We search 11 crystals of four elements for a crystal with a band gap of 1.682 eV, accepting deviations up to 0.200 eV. Each candidate is calculated separately with HSEsol in VASP. Before these calculations, the crystal structures had been relaxed with PBE. Already available for every candidate is the mean atomic mass, listed in the following table.

```
candidate	structure	mean atomic mass (u)
ScAl2InN4	Pm	33.72
Sr2TiPbO6	Amm2	52.63
LaGdPt2Bi2	P-4m2	184.05
Zr2SiSnO8	I-4m2	38.10
AlGa2SbN2	P3m1	52.70
Au2BiAsO8	C2	67.15
Al2GaInO6	Cm	33.45
BaZrAl2O6	R32	37.85
TiSi2SnO8	Pmmm	29.23
SrZrAl2O6	Imm2	32.88
CuBiSCl2	Cmcm	75.10
```

The choice of candidate follows a trend seen in earlier results for crystals of four elements: where the mean atomic mass is higher, the band gap is mostly smaller.

1. As the first candidate we take Au2BiAsO8. Its band gap comes out at 2.513 eV.
2. To bring the value down toward the target, a crystal with a higher mean atomic mass is chosen next: CuBiSCl2, at 75.10 u, which gives 1.616 eV.

This lies within the tolerance around the target of 1.682 eV, so this crystal is the one sought, found after two runs.